To find the share of Se replaced by Te at which the volume per atom of InAgSe2 (R-3m) is 21.782 Å³, within 0.200 Å³, I ran a series of calculations with PET-OMAD-S in UPET. Runs are possible only at 0, 16.7, 50, 83.3 and 100 %, so that is the set of settings to choose from.

To begin with I tried 50 %, which gave 23.919 Å³. The value was too high. A single run says nothing about the direction, so the second run went to 83.3 %, where the result was 25.392 Å³. On a straight line through the previous two points the target falls at about 2 %. Taking the nearest setting, 0 %, gave 21.664 Å³. Since this lies within the tolerance, the search was complete after three runs.